Finding the thickness of a film with (10-11) faces that gives HfB2 (P6/mmm) a chosen density of states near the Fermi level

At which thickness of a film with (10-11) faces does the density of states near the Fermi level of HfB2 (P6/mmm) come to 0.17 states/eV per atom, within 0.01 states/eV per atom? Calculations with r2SCAN in the unnamed plane-wave code give the answer. Results can be looked up for the settings 6.4, 10.6, 14.9 and 19.2 Å, but not for any intermediate setting.

At 19.2 Å, the first run gives 0.15 states/eV per atom. The first run was made at an extreme setting, and the result was below the target. Only one side of the range is left to try. With 10.6 Å the value is 0.23 states/eV per atom. The runs at 10.6 Å and 19.2 Å fall on either side of the target. A run at 14.9 Å, in between, gives 0.17 states/eV per atom. With this result the target of 0.17 states/eV per atom is met, and the search ends.